# Finding the strain along [1-100] under uniaxial stress that gives MoN (NiAs type) a target volume per atom

Here we search for the strain along [1-100] under uniaxial stress that brings the volume per atom of MoN (NiAs type) to 10.124 Å³ within 0.006 Å³, using PBE in VASP. Keep in mind that runs are possible only at -0.75, 0, +0.75 and +1.5 %.

The starting run at 0 % comes out at 10.048 Å³. At this point the value is too low. Recall that stretching a crystal usually gives it more volume. Following this, we move to +1.5 %, which gives 10.124 Å³. With this, we are within the tolerance of the target, and no further runs are needed.